Calculations with SevenNet-0+D3(BJ) in SevenNet 0.13.0, made for one candidate at a time, are used to identify which of 11 crystals that contain gallium has a bulk modulus of 55.71 GPa, within 6.00 GPa.

Each candidate's mean nearest-neighbour distance, from earlier calculations, appears in the table below.

| candidate | structure | mean nearest-neighbour distance (Å) |
|---|---|---|
| LuGaO3 | C2/m | 1.916 |
| Ga7InS8 | P3m1 | 2.366 |
| ZnAlGaSiAs4 | I-4 | 2.404 |
| AlGa2InSbAs3 | P3m1 | 2.507 |
| AlGa4InAs6 | Cm | 2.468 |
| Ga4SiSnO10 | Amm2 | 1.880 |
| GaIn3Se4 | Cm | 2.587 |
| AlGa3In2N6 | P3m1 | 1.964 |
| Ga2InN3 | Immm | 2.130 |
| Ga3InSe4 | P3m1 | 2.511 |
| Ga2BiSbTe6 | Pm | 2.752 |

Earlier results for crystals that contain gallium show that those with a larger mean nearest-neighbour distance mostly have a lower bulk modulus, and this guides the choice.

For the first candidate, GaIn3Se4, the bulk modulus comes out as 32.16 GPa.

A smaller mean nearest-neighbour distance is needed after this low result, and AlGa4InAs6, at 2.468 Å, is calculated next, giving 62.86 GPa.

According to a linear estimate from the last two results, the target corresponds to a mean nearest-neighbour distance of about 2.496 Å. The nearest remaining candidate is AlGa2InSbAs3, at 2.507 Å, which yields 54.32 GPa.

This crystal is therefore the one sought, and the search ends.